The runs below search for the biaxial strain in the (100) plane that gives SnPbTe2 (P4/nmm) a volume per atom of 34.40 Å³, allowing 0.08 Å³ either way. They were done with PET-OMat-S in UPET 0.3.1. Within this data set, results can only be looked up at 0, +1, +2 and +3 %.

The first setting tried is 0 %, and the result is 34.22 Å³. We know that stretching a crystal usually gives it more volume. With the value so far too low, the next run is placed at +2 %. It gives 35.07 Å³. Since the results at 0 % and +2 % lie on either side of the target, a run is made at +1 % in between. The result is 34.64 Å³. The search stops here without a setting that fits. The neighbouring settings 0 % and +1 % give results on both sides of 34.40 Å³, but both are outside the tolerance. The closer of the two is 0 %, with 34.22 Å³. A straight line between them suggests about +0.4 % as the point where the target would be met.